**Search among crystals that contain selenium for a set formation energy**

The search covers 10 crystals that contain selenium, and ends when a candidate with a formation energy of -1.154 eV/atom, within 0.030 eV/atom, is found. Each PBEsol calculation is done in VASP.

Known values of mean atomic mass for the candidates are as follows.

\begin{tabular}{lrr}
\hline
candidate & structure & mean atomic mass (u) \\
\hline
Mg4TeSe2S & I-42m & 51.9 \\
In2CdSe4 & spinel & 94.0 \\
P2Se5 & Fdd2 & 65.3 \\
Sn3Se2S & I4/mmm & 91.0 \\
AlAgSeS & I2\_12\_12\_1 & 61.5 \\
MgZnCd2Se4 & P3m1 & 78.8 \\
ZrTiSe2S2 & Cmmm & 60.2 \\
Cd4Te2SeS & Amm2 & 102.0 \\
Cd6Hg2Se5S3 & R3m & 97.9 \\
MgSiSe3 & R-3 & 57.9 \\
\hline
\end{tabular}

Among crystals that contain selenium, a higher mean atomic mass has mostly gone with a higher formation energy in earlier results. The search uses this to pick the next candidate.

1. The search starts with Cd4Te2SeS, which gives -0.456 eV/atom.
2. The value is above the target. The next candidate has a lower mean atomic mass: P2Se5, at 65.3 u, which gives 0.129 eV/atom.
3. For P2Se5 the result moves away from the target, which shows that the mean atomic mass does not decide everything. As the result is too high, the search moves to a lower mean atomic mass, choosing Mg4TeSe2S (51.9 u). This gives -1.153 eV/atom.

This is the crystal being sought, so the search ends here.